Search over pressure for the lattice parameter a of SrCd4S5 (R-3m)

Task: find the pressure at which the lattice parameter a of SrCd4S5 (R-3m) reaches 3.876 Å, within 0.004 Å. Calculations with PBEsol in VASP. Runs are available only at 0, 1.5, 3 and 6 GPa.

Start at 1.5 GPa. Result: 3.897 Å.
The result is too high, and pressure usually shortens the lattice parameters. That points to 6 GPa, which was run next and gives 3.837 Å.
Estimate by straight line: 3.1 GPa. Next run at 3 GPa: 3.875 Å.
This is within the tolerance around the target of 3.876 Å, so the search ends here after three runs.